Search for the biaxial strain in the (001) plane that yields a target strain normal to the plane in Pd2SiGe (P2_1)

For Pd2SiGe (P2_1), the biaxial strain in the (001) plane yielding a strain normal to the plane of -3.893 % to within 0.500 % is sought. PBEsol calculations with VASP are used for this purpose. The accessible settings were limited to -2.4, -1.2, +1.2 and +2.4 %, and no intermediate values were considered.

The search is started at -2.4 %, where 5.672 % is obtained. The value obtained so far was too high. Since a crystal that is stretched in a plane usually gets thinner across it, the search was moved to -1.2 %, where 2.904 % was obtained. A linear estimate from the last two runs places the target near +1.7 %, so the closest available setting, +1.2 %, is used next and yields -2.131 %. From a straight line through the two most recent results, the target is expected at about +2.0 %. At +2.4 %, the nearest available setting, -3.760 % is obtained. The target of -3.893 % is thus met within the tolerance, and no further runs were required.